Goal: find the biaxial strain in the (001) plane that gives ZnS (zinc blende) a maximum zone-centre phonon frequency without LO shift of 269.1 cm⁻¹, to within 1.0 cm⁻¹. Method: PBE in VASP. The available settings are -1.5, 0, +1.5 and +3 %. No other values can be run.

The search begins at 0 %, where the value is 261.1 cm⁻¹. The result lies below the target. To see which way to move, we run at +1.5 %. The value there is 255.0 cm⁻¹. A straight line through the last two runs reaches the target at about -2.0 %. The nearest available setting is -1.5 %. It gives 268.8 cm⁻¹. The tolerance is met, and no further run is needed.